### Crystals that contain aluminium: screening by band gap

The band gap of 12 crystals that contain aluminium is calculated one candidate at a time, with PBE in Quantum ESPRESSO 7.5, until one comes within 0.10 eV of 1.11 eV.

Earlier calculations give the following values of formation energy for the candidates.

```
candidate	structure	formation energy (eV/atom)
Lu2ScAlO6	P4/mmm	-2.979
Al3BSb2As2	Amm2	-0.029
SrAlInS4	Ama2	-1.257
CrAlInCu	P4mm	0.088
Y2ScAlN4	R-3m	-1.494
NbAl3O7	Cmmm	-2.294
Al2AsP	R-3m	-0.274
Al3Ga2Sb2As3	Cm	-0.301
YScAl2Ga2N6	Pmm2	-0.863
Al2CuIrRu2	P4/mmm	-0.362
Al2Co2Cu	R-3m	0.043
AlInCu2S4	P-3m1	-0.522
```

Earlier results for crystals that contain aluminium show that a higher formation energy mostly goes with a smaller band gap. This tendency guided the choice of candidates. The first candidate is YScAl2Ga2N6, with a calculated band gap of 1.50 eV. To lower the result, a candidate with a higher formation energy is selected: AlInCu2S4 (−0.522 eV/atom), giving 1.16 eV. As the result lies within the tolerance, the search ended with this crystal.